Goal: among 11 films with (001) faces, find one with an electron affinity of 4.9 eV within 0.2 eV. The electron affinity is computed with PBE in VASP for one candidate after another.

The candidates and their band gaps, taken from earlier calculations, are listed below.

| candidate | crystal structure | film | band gap (eV) |
|---|---|---|---|
| SnO2(001) | Pbcn | 10.6 Å | 0.48 |
| SiGeO4(001) | P2_1 | 21.4 Å | 2.53 |
| Lu2Sc2SeO5(001) | – | 12 Å, Se at the surface | 0.52 |
| KI(001) | rock salt | 18.0 Å | 3.89 |
| MgSiO3(001) | Pnma | 9.7 Å | 3.37 |
| ZnSnO3(001) | C2/m | 7.6 Å | 1.68 |
| TlI(001) | rock salt | 10.7 Å | 2.44 |
| MgF2(001) | rutile | 6.2 Å | 6.15 |
| CsCl(001) | rock salt | 7.1 Å | 4.61 |
| SiO2(001) | rutile | 16.2 Å | 2.42 |
| AlInO3(001) | C2/m | 17.6 Å | 0.96 |

Earlier results for films with (001) faces show that those with a larger band gap mostly have a smaller electron affinity. This relation guides the choice among the candidates. Starting with TlI(001), I obtain an electron affinity of 2.9 eV. Since the result is below the target, I picked a crystal with a smaller band gap: SnO2(001), at 0.48 eV. It gives 6.8 eV. Linear estimate from the last two results: a band gap of about 1.43 eV. Nearest remaining candidate: ZnSnO3(001), with 1.68 eV. Result: 6.0 eV. That is too high, so the next candidate should have a larger band gap. I chose SiO2(001), whose band gap is 2.42 eV. It gives 4.3 eV. Search status: ended without a candidate. The guiding rule, applied to the results so far, places the wanted band gap between 1.68 eV and 2.42 eV. None of the candidates I have not yet tried lies in that window. For reference, the closest value I obtained was 4.3 eV, for SiO2(001).